Using rSCAN in GPAW, the band gap was computed candidate by candidate to find, among 12 crystals of three elements, one at 3.0 eV within 0.1 eV. The crystal structures had been relaxed with PBEsol before these calculations. For all candidates, the mean atomic mass was available beforehand and is listed below.

```
candidate,mean atomic mass (u)
BiSbSe3 (C2/m),114
Mg3ZnO4 (Pm-3m),25
HfAgGe (I4/mmm),120
NbCo6W (P-6m2),79
Al6AsP5 (P3m1),33
Zn3SeS2 (P3m1),57
KSe3Cl (R3m),62
AlGa3O6 (Cm),33
AlInAs2 (P-4m2),73
SrTiO3 (Amm2),37
ZrNbSi2 (Pm),60
ZrHfSi2 (Pm),81
```

For crystals of three elements, earlier results indicated that the band gap was mostly smaller when the mean atomic mass was higher. The choice of candidates followed this trend. The search started with Zn3SeS2 and obtained 2.2 eV. Since the value fell short of the target, the next candidate was chosen with a lower mean atomic mass. The calculation for Al6AsP5 (33 u) yielded 1.6 eV. Against the expected tendency, Al6AsP5 gave a value further from the target. The mean atomic mass was therefore not the only factor, and the search went on. Since the value fell short of the target, the next candidate was chosen with a lower mean atomic mass. The calculation for Mg3ZnO4 (25 u) yielded 3.0 eV. The result met the target of 3.0 eV within the tolerance, and this crystal was taken as the one sought.